Searching crystals that contain tantalum for a target band gap

Which of 11 crystals that contain tantalum has a band gap of 1.51 eV, within 0.20 eV? Each candidate is calculated in turn. The calculations use HSE03 in VASP 6.6.1. The structures used here come from an earlier relaxation with PBEsol.

Known values of the mean atomic mass for the candidates are these.

```
candidate                 mean atomic mass (u)
KTaO3 (cubic perovskite)                 53.61
TaAg3Te2Se2 (Cmm2)                      114.71
Li3TaTe2Se2 (Cmm2)                       76.86
PrTaTe (P4/nmm)                         149.82
TaNbP2 (Pc)                              83.95
Li2TaNbO6 (R3)                           38.37
ScTaSn2O6 (P4/mmm)                       55.93
ScTaO4 (P-4m2)                           48.32
Ta2Nb2CrN5 (P-6m2)                       66.97
La2Ta2O9 (C2/m)                          60.29
Cs4TaGaCl12 (R-3m)                       67.10
```

Earlier results for crystals that contain tantalum show a trend. Those with a higher mean atomic mass mostly have a smaller band gap. This guides the choice. The rule applies only to crystals that contain tantalum.

The search starts with KTaO3. The result is 3.25 eV. That is too high. The next candidate has a higher mean atomic mass. It is Li3TaTe2Se2, with a mean atomic mass of 76.86 u. It gives 2.55 eV. Drawn straight through the last two results, the line meets the target near 111.40 u in mean atomic mass. TaAg3Te2Se2 comes nearest of the rest, at 114.71 u. The value is 1.80 eV. Too high. The next pick is PrTaTe, whose mean atomic mass is higher, at 149.82 u. The result is 0.00 eV. After four runs, the search stops. The wanted crystal should have a mean atomic mass from 114.71 u to 149.82 u. That follows from the results and the rule used so far. No candidate left to try lies in this interval. The closest result is that of TaAg3Te2Se2, with 1.80 eV.